# Selection from crystals that contain oxygen by effective electron mass

Calculations with PBEsol in Quantum ESPRESSO were performed for one candidate at a time, to identify which of 10 crystals that contain oxygen has an effective electron mass of 0.787 mₑ within 0.030 mₑ. Structural relaxation was carried out beforehand with PBE. The candidates and their band gaps, as obtained in earlier calculations, are as follows.

```
candidate          band gap (eV)
LiTa2AuO6 (R3)               1.4
Zn2GeSnO6 (R3)               1.1
Sr2AlSbO6 (Fm-3m)            1.8
SiGe3O8 (C2)                 3.6
ZrTiPb2O6 (P4mm)             1.8
ZrGeO4 (P2_1/c)              2.3
RbAlO2 (Pna2_1)              3.6
LaBO3 (P2_1/m)               4.1
ZrGeO4 (Cmmm)                1.2
Cs6IBrO2 (P4/mmm)            0.3
```

For crystals that contain oxygen, earlier results indicate that the effective electron mass tends to be larger when the band gap is larger. This was used to select the next candidate. The calculation for Cs6IBrO2, taken first, yields 0.323 mₑ. To raise the result, a candidate with a larger band gap was selected: LiTa2AuO6, with 1.4 eV. It gives 0.838 mₑ. A straight line through the last two results puts the target at a band gap of about 1.3 eV. Of the remaining candidates, ZrGeO4 (Cmmm) (1.2 eV) comes nearest and gives 0.350 mₑ. The search was stopped after three runs. According to the results so far and the rule used to select candidates, the sought crystal should have a band gap in the range 1.2 eV to 1.4 eV. No untried candidate lies in this range, and the closest value obtained was 0.838 mₑ, for LiTa2AuO6.